Looking for the pressure that gives Ga (Cmce) a lattice parameter c of 4.60 Å (within 0.01 Å). Using PET-OMat-S in UPET 0.3.1. We can compute at 0, 2, 4 and 8 GPa and at no other settings.

Run 1, at 0 GPa, gives 4.62 Å.
The result is too high. From physics, pressure usually shortens the lattice parameters. So the search goes to 4 GPa. It gives 4.51 Å.
Target lies between the results at 0 GPa and 4 GPa. Next: 2 GPa, in between. It gives 4.56 Å.
The search ends here. The results for 0 GPa and 2 GPa bracket 4.60 Å, but both miss the tolerance. 0 GPa comes closest with 4.62 Å. A line through the two results hits 4.60 Å near 0.7 GPa.

Full list of runs, in sequence:

<table>
<tr><th>pressure (GPa)</th><th>c (Å)</th></tr>
<tr><td>0</td><td>4.62</td></tr>
<tr><td>4</td><td>4.51</td></tr>
<tr><td>2</td><td>4.56</td></tr>
</table>